For Ga2InN3 (Imm2), which thickness of a film with (010) faces gives a minimum direct gap of 0.83 eV within 0.03 eV? Calculations with rev-vdW-DF2 in CP2K answer this. Before these calculations, the structures were relaxed with PBE. The calculations cover 5, 10, 15 and 20 Å. No other settings are available.

At 5 Å, the first calculation gives 1.23 eV.

Run one was made at an extreme setting and came out too high. That leaves settings on one side only. 10 Å is next, with a result of 0.85 eV. That meets the target of 0.83 eV within the tolerance. No further runs are needed.